Task: among 10 crystals of space group P4/mmm, find one with a maximum zone-centre phonon frequency without LO shift of 266.52 cm⁻¹ ± 8.00 cm⁻¹. Each candidate is calculated separately with PET-OMat-S in UPET 0.3.1.

The mean nearest-neighbour distance of each candidate is known from earlier calculations:

\begin{tabular}{lr}
\hline
candidate & mean nearest-neighbour distance (Å) \\
\hline
GaFe2Co3 & 2.4587 \\
TiTaCo2 & 2.5580 \\
FeNiIr2 & 2.6121 \\
MgHgS2 & 2.7146 \\
KYCr2O6 & 2.0575 \\
Ni2PdRuSi8 & 2.3802 \\
Al4Ni3Rh & 2.5093 \\
CuRu7 & 2.6215 \\
MnFe2Pt9 & 2.7521 \\
Li2InPTe & 2.6069 \\
\hline
\end{tabular}

In earlier results for crystals of space group P4/mmm, mean nearest-neighbour distances and maximum zone-centre phonon frequencies without LO shift mostly move in opposite directions: a larger mean nearest-neighbour distance, a lower maximum zone-centre phonon frequency without LO shift. The selection follows this trend.

We start with GaFe2Co3 and obtain 283.56 cm⁻¹. Too high, so next comes a crystal with a larger mean nearest-neighbour distance: Al4Ni3Rh, at 2.5093 Å. It gives 386.43 cm⁻¹. Against the rule of thumb, the value for Al4Ni3Rh is further from the target. The mean nearest-neighbour distance is clearly not the whole story. Since that is too high, MgHgS2, with a larger mean nearest-neighbour distance of 2.7146 Å, is next. Result: 262.47 cm⁻¹. It meets the target 266.52 cm⁻¹, and the search ends with this crystal.